Exercise: at which pressure does the lattice parameter a of Li2S (antifluorite) reach 5.71 Å, within 0.03 Å? We answer this with calculations using WC in SIESTA 5.4.2. The runs can be done at 0, 5, 10, 15 and 20 GPa. No other settings are possible.

Start with 5 GPa. The calculation returns 5.53 Å. We have a value that is too low. It is known that pressure usually shortens the lattice parameters. This points to 0 GPa as the next setting. That run gives 5.72 Å. That is within the tolerance, and no further run is needed. Between the runs, interpolation puts the exact value of 5.71 Å at about 0.26 GPa.